There are 9 crystals of space group Cmme to choose from, and the goal is a density of states near the Fermi level of 0.376 states/eV per atom within 0.020 states/eV per atom. Candidates are calculated in turn with PBEsol in VASP.

Here is the volume per atom of each candidate, taken from earlier calculations:

| candidate | volume per atom (Å³) |
|---|---|
| InCuO | 17.016 |
| InAuO | 19.700 |
| WMo | 15.543 |
| KMnFeAs2 | 19.111 |
| NbMo | 16.318 |
| NbAg | 16.985 |
| FeCo | 10.852 |
| InAgO | 17.942 |
| CuHgO | 17.548 |

Among crystals of space group Cmme, a larger volume per atom has mostly gone with a lower density of states near the Fermi level in earlier results, so the next candidate is chosen accordingly. I started with InAgO and got a density of states near the Fermi level of 0.104 states/eV per atom. The result is below the target, so I moved to a crystal with a smaller volume per atom, namely WMo at 15.543 Å³. It gives 0.549 states/eV per atom. From the last two results, the linear estimate is a volume per atom of about 16.476 Å³. Among those left, NbMo is nearest with 16.318 Å³. It gives 0.632 states/eV per atom. The value for NbMo went away from the target despite its volume per atom, so that property alone does not settle it. The search goes on from here. To bring the value down, the next candidate has a larger volume per atom: CuHgO (17.548 Å³). The result is 0.370 states/eV per atom. That matches the target within the tolerance, so the search stops with this crystal.